Determination of the strain along [0001] under uniaxial stress that gives Si3Ge3N8 (R3) the required mean nearest-neighbour distance

Calculations with PBE+D3(BJ) in SIESTA are carried out at several settings of strain along [0001] under uniaxial stress in order to determine where the mean nearest-neighbour distance of Si3Ge3N8 (R3) reaches 1.7786 Å, within 0.0005 Å. Runs can be carried out at 0, +1.5, +3 and +4.5 % only.

The first run, at 0 %, gives 1.7755 Å.

The present value is too low. As stretching a crystal usually moves its atoms apart, the appropriate next setting is +1.5 %. The calculation at this setting gives 1.7786 Å. The deviation from 1.7786 Å is within the tolerance. The search is therefore complete after two runs.